For RbCa4AsO3 (P-6m2), I'm looking for the strain along [0001] under uniaxial stress that gives a uniaxial stress of 0.345 GPa ± 0.070 GPa, using PBE in CP2K. Calculations were possible at -1.6, -0.8, +0.8 and +1.6 %, and at no other settings.

Starting at -1.6 % gives -0.741 GPa. More stretching needs more tensile stress. Given that the value is too low, -0.8 % is the sensible next setting, and it gives -0.364 GPa. The last two runs, joined by a straight line, hit the target at roughly +0.70 %. +0.8 % is the nearest setting I can use, and it gives 0.346 GPa. This one is inside the tolerance, and the search ends with three runs.